A search over strain along [010] under uniaxial stress for the wanted volume per atom of Li4Nb3Mn3Te2O16 (Cm)

Take Li4Nb3Mn3Te2O16 (Cm). We change its strain along [010] under uniaxial stress until the volume per atom is 12.72 Å³, within 0.01 Å³. The calculations are PET-OMat-S, done in UPET 0.3.1. There are runs at -2.4, -1.2, 0, +1.2 and +2.4 %. Those are the only settings we can use.

At 0 %, the first run gives 12.78 Å³. The value came out too high. What we know is that stretching a crystal usually gives it more volume. So -2.4 % is the sensible next step. It gives 12.66 Å³. A linear estimate from the last two points puts the target near -1.2 %. We run at -1.2 %, the closest available setting. That gives 12.72 Å³. This is close enough to 12.72 Å³. We are done, after three runs.